Runs with PBE+D3(BJ) in VASP determine at which biaxial strain in the (0001) plane the effective hole mass of W2Mo2SeS7 (P3m1) comes to 0.858 mₑ, within 0.005 mₑ. Runs can be made at -1.5, -1, -0.5 and 0 % and at no other settings.

Starting at 0 %, the result is 0.829 mₑ. With the value of the first run too low at the extreme setting, the search can proceed in one direction only. It continues with -1 %, giving 0.908 mₑ. A linear estimate from the last two runs gives about -0.37 %. The closest setting available is -0.5 %, which yields 0.856 mₑ. This satisfies the target within tolerance, and the search ends.